Screening crystals of three elements by estimated Vickers hardness

The search asks which of 10 crystals of three elements has an estimated Vickers hardness of 6.4 GPa, within 1.0 GPa. The estimated Vickers hardness is calculated with PBEsol in the unnamed plane-wave code, one candidate at a time. Values of the bulk modulus for all candidates, taken from earlier calculations, appear in the following table.

| candidate | bulk modulus (GPa) |
|---|---|
| InAlN2 (P3m1) | 161.85 |
| Si6SnC (Pm) | 99.02 |
| Si3Ge3N8 (R-3m) | 272.64 |
| Al3SbAs2 (P3m1) | 64.21 |
| In5As2P3 (I-4m2) | 61.72 |
| In3Sb2P (Imm2) | 48.98 |
| SiGe5N8 (R-3m) | 244.38 |
| B6AsN5 (P31m) | 305.19 |
| In5Sb2P3 (Imm2) | 54.67 |
| Al5Sb2As3 (Imm2) | 63.34 |

The choice of candidates followed a trend seen in earlier results for crystals of three elements, where a higher bulk modulus mostly comes with a higher estimated Vickers hardness.

Calculating B6AsN5 first yields an estimated Vickers hardness of 42.6 GPa. Being above the target, this calls for a lower bulk modulus. The next candidate is therefore In3Sb2P, whose bulk modulus of 48.98 GPa leads to 3.5 GPa. The last two results, joined by a straight line, point to a bulk modulus of about 67.98 GPa. Since Al3SbAs2 comes nearest among those left, with 64.21 GPa, it is calculated next and gives 5.3 GPa. The value falls short, so InAlN2 is calculated next, as its bulk modulus of 161.85 GPa is higher. This gives 10.9 GPa. From a straight line through the previous two points, the target should correspond to a bulk modulus of about 83.39 GPa. The candidate nearest to this is Si6SnC, with 99.02 GPa, which gives 9.3 GPa. For this search, the expected bulk modulus lay between 64.21 GPa and 99.02 GPa, as indicated by the results so far and by the rule used to choose candidates. Since no untried candidate has a bulk modulus in that window, the search was ended there. The closest value came from Al3SbAs2, at 5.3 GPa.